Among 13 crystals of space group P-6m2 that contain ruthenium, I look for a maximum zone-centre phonon frequency without LO shift of 236.96 cm⁻¹ within 10.00 cm⁻¹. Each candidate is calculated in turn with MACE-MPA-0 in MACE. For each candidate, earlier calculations provide the volume per atom, which I list below.

```
candidate   volume per atom (Å³)
IrRu7                       13.9
NiRu5                       13.5
PdPtRu2Si2                  13.7
PtRu9                       14.0
VRuN2                        9.2
HgRu4Pb                     16.5
Ru6WMo                      14.5
CuRu3                       13.5
CoRu2Mo                     13.6
CoIrRu2                     13.4
NiAgRu6                     13.8
Co6RuW                      11.6
RuMo3N4                      9.9
```

In earlier results for crystals of space group P-6m2 that contain ruthenium, candidates with a larger volume per atom mostly showed a lower maximum zone-centre phonon frequency without LO shift. I choose the next candidate accordingly.

PtRu9 is calculated first and gives 223.04 cm⁻¹.

The result falls short of the target. I therefore choose NiAgRu6, whose volume per atom is smaller at 13.8 Å³, and obtain 232.12 cm⁻¹.

This crystal is the one sought, as its value is close enough to 236.96 cm⁻¹ to meet the tolerance.